### Tuning the film height of Al2SeS (single layer) through the share of Al replaced by Ga

At which share of Al replaced by Ga does the film height of Al2SeS (single layer) come to 4.733 Å, within 0.002 Å? Calculations with PET-OMat-S in UPET 0.3.1 answer this. At present, the runs are limited to 0, 33.3, 50, 83.3 and 100 %.

First, at 100 %: 4.720 Å.

A first run at the edge of the range gave a value that was too low. Because settings remain on one side only, 83.3 % is tried next. It gives 4.734 Å.

Since this lies within the tolerance of the target, no further runs are needed.